# Using the pressure to reach a target volume per atom for CoNiPt2Si4 (Pm)

Here we want to know what pressure brings the volume per atom of CoNiPt2Si4 (Pm) to 13.11 Å³, within a tolerance of 0.02 Å³. Each step is a calculation with PBEsol using GPAW. For this question, the allowed settings are 0, 1.5, 3 and 6 GPa. A run at any other setting is not possible.

Starting at 1.5 GPa, the result is 13.21 Å³. So far the value is too high. Since pressure lowers the volume per atom, the next setting should lie on the side this points to, so we try 3 GPa. It gives 13.11 Å³. This result is close enough to the target of 13.11 Å³, and the search stops here after two runs.